## Tuning the minimum direct gap of Ba2ZrPbO6 (P4/mmm) by biaxial strain in the (001) plane

At what biaxial strain in the (001) plane would the minimum direct gap of Ba2ZrPbO6 (P4/mmm) reach 1.21 eV, within 0.01 eV? Calculations with rSCAN in VASP were used to find out. All crystal structures had been relaxed beforehand using PBEsol. Only a fixed set of settings was available for the simulations: -1.2, 0, +1.2 and +2.4 %.

Starting at +1.2 %, the calculation returned 1.28 eV. The value was above the target, but one run gave no direction, so the next was made at +2.4 %, giving 1.21 eV. This matched 1.21 eV closely enough, and the search was complete.